Here I look among 9 crystals that contain palladium for one with a transverse speed of sound of 2.35 km/s within 0.01 km/s, calculating each candidate in turn with EAM in LAMMPS. I start from the mean nearest-neighbour distances found in earlier calculations, listed here for each candidate.

| candidate | structure | mean nearest-neighbour distance (Å) |
|---|---|---|
| Fe2Pd | C2/c | 2.575 |
| Fe7Pd6Pt | P4/mmm | 2.641 |
| CoCuPdPt | Pmmm | 2.602 |
| Fe3Pd5 | Pm | 2.617 |
| FePd3 | C2/m | 2.667 |
| Pd3Pt | Cu3Au type | 2.745 |
| Ni5Pd2 | Immm | 2.517 |
| Fe2CoNi3Pd2 | C2/m | 2.588 |
| Au2PdPt | P2/m | 2.788 |

I choose using a trend from earlier results for crystals that contain palladium: where the mean nearest-neighbour distance is larger, the transverse speed of sound is mostly lower.

1. My first choice is Fe3Pd5, which gives 2.26 km/s.
2. The value is too low, so the next candidate is Fe2CoNi3Pd2, with a smaller mean nearest-neighbour distance of 2.588 Å. It yields 2.36 km/s.

With this I have found the crystal for the target of 2.35 km/s after two runs.